Finding a wanted minimum direct gap within crystals that contain aluminium

The target was a minimum direct gap of 3.8 eV, within 0.2 eV, among 12 crystals that contain aluminium. Calculations used mBJ in VASP, one candidate at a time. Structure relaxation had been done earlier with PBEsol.

The candidates and their known mean atomic masses are listed below.

| candidate | mean atomic mass (u) |
|---|---|
| AlInS3 (R-3c) | 47.60 |
| Zn2AlIn3O8 (R-3m) | 45.01 |
| Al3InO6 (Pm) | 29.18 |
| AlBAs2 (P-4m2) | 46.91 |
| GaAlP2 (Cm) | 39.66 |
| AlGa4InN6 (Cm) | 42.06 |
| YAlO3 (R-3c) | 32.78 |
| AlGa2InSb4 (Cm) | 96.04 |
| Al4InBN6 (P3m1) | 26.47 |
| AlInS3 (C2/m) | 47.60 |
| ScAlO3 (R32) | 23.99 |
| AlHO2 (Pnnm) | 15.00 |

Among crystals that contain aluminium, a higher mean atomic mass had mostly gone with a smaller minimum direct gap in earlier results. The search used this as a guide, within crystals that contain aluminium only.

The first candidate was AlBAs2, with a calculated minimum direct gap of 1.3 eV. Below target, so the search moved to a lower mean atomic mass: ScAlO3 (23.99 u) gave 5.9 eV. From the last two points, a straight line gave about 34.45 u for the mean atomic mass at the target. YAlO3, with 32.78 u, was nearest among those left and gave 6.2 eV. Against expectation, YAlO3 moved the result away from the target, showing that the mean atomic mass did not account for everything. The search continued. Since the value exceeded the target, Zn2AlIn3O8 was chosen for its higher mean atomic mass of 45.01 u. Its result was 3.7 eV. This crystal met the target, so the search stopped here.